A chosen lattice parameter c sought among crystals of space group P31m

Which of 9 crystals of space group P31m has a lattice parameter c of 5.2051 Å within 0.0700 Å? Lattice parameter c is calculated one candidate at a time with PBEsol in SIESTA.

The candidates with their known mean atomic mass:

| candidate | mean atomic mass (u) |
|---|---|
| Sc2AlB3N6 | 19 |
| Mg3Si2GeAs6 | 54 |
| Si5PbC6 | 35 |
| Na2SO | 24 |
| Si5SnC6 | 28 |
| ZrSi5C6 | 25 |
| Si5GeC6 | 24 |
| Si9GeSn2 | 47 |
| Mg3Si2GeP6 | 32 |

Earlier results for crystals of space group P31m show that a higher mean atomic mass mostly goes with a larger lattice parameter c. This guides the choice of candidates. ZrSi5C6 first. Its lattice parameter c comes out as 5.0704 Å. Since the target is undershot, the next candidate is Si5SnC6, whose mean atomic mass is higher at 28 u, and it returns 5.1951 Å. Match found after two runs: this crystal meets 5.2051 Å within tolerance.